We seek, among 11 crystals that contain titanium, one with a shear modulus of 51.18 GPa (tolerance 4.00 GPa). Candidates are calculated one by one with SevenNet-0 in SevenNet.

Earlier calculations give the formation energy of each candidate, listed below.

```
candidate            formation energy (eV/atom)
TiNi2MoSi2 (Pmc2_1)                      −0.737
TiNbRuMo (F-43m)                         −0.427
TiRu2GeO8 (Immm)                         −1.610
Zr4TiN5 (Immm)                           −1.699
Hf2TiNbN4 (Cmmm)                         −1.593
Ti2CoNi2Si4 (P3m1)                       −0.630
ZrHfTiNi3Sn3 (Cm)                        −0.602
Hf2Ti2NbC3N2 (Imm2)                      −1.237
TiNb2O6 (P-3m1)                          −2.512
Ti6C5N (P-3m1)                           −1.084
BaSrTiPbO6 (Pmm2)                        −2.417
```

For crystals that contain titanium, earlier results show the shear modulus is mostly lower where the formation energy is higher. That points the way.

Candidate 1 is ZrHfTiNi3Sn3, with a shear modulus of 33.00 GPa.

Since the value falls short of the target, we choose a lower formation energy: TiNi2MoSi2 (−0.737 eV/atom), which gives 50.42 GPa.

The result agrees with the target of 51.18 GPa within the tolerance, so this is the crystal sought.